## Picking one of the crystals that contain manganese by its mean nearest-neighbour distance

Using PBEsol in VASP, I went through 11 crystals that contain manganese one at a time to find one with a mean nearest-neighbour distance of 2.003 Å, allowing 0.020 Å.

For every candidate the mean atomic mass was already available, as listed below.

```
candidate    structure  mean atomic mass (u)
MnNi2O4         spinel                    34
Mn2PCl              Cm                    44
Ti2MnO4         spinel                    31
MnSe            Cmc2_1                    67
La4MnFe3Si4      P-4m2                    74
Sr2Mn2SiGe        Pmm2                    64
MnSbO3             R3m                    45
MnNi2Sb       P4_2/mmc                    74
MnSnO3             R-3                    44
Mn5Pt2Re          Amm2                   106
Mn4Ga5Ni        P4/mmm                    63
```

Earlier results for crystals that contain manganese showed that those with a higher mean atomic mass mostly had a larger mean nearest-neighbour distance, so I used that to guide the choice. The first candidate was Mn4Ga5Ni, and its mean nearest-neighbour distance came out as 2.569 Å. That was too high, so I took a crystal with a lower mean atomic mass next: Ti2MnO4, with a mean atomic mass of 31 u. It gave 1.993 Å. With this crystal inside the tolerance, the search was complete after two runs.